At which pressure does the minimum direct gap of YSc2Al3O9 (Cmmm) reach 2.050 eV, within 0.009 eV? Calculations with vdW-DF-cx in SIESTA 5.4.2 answer the question. Structural relaxation was done beforehand with PBE, a different method from that of the calculations themselves. Calculations are available only at 0, 2, 4 and 6 GPa.

At 0 GPa, the first calculation gives 1.985 eV.

At the first setting, which lies at the edge of the range, the value was too low. The search continues on the only side left, with 4 GPa, and the result is 2.077 eV.

The last two runs, joined by a straight line, point to about 2.8 GPa. The nearest setting on offer is 2 GPa. It gives 2.032 eV.

No available setting meets the target of 2.050 eV. Its value lies between the results for the neighbouring settings 2 GPa and 4 GPa, but both miss the tolerance. The nearest is 2 GPa, at 2.032 eV, and a linear interpolation places the target at about 2.8 GPa.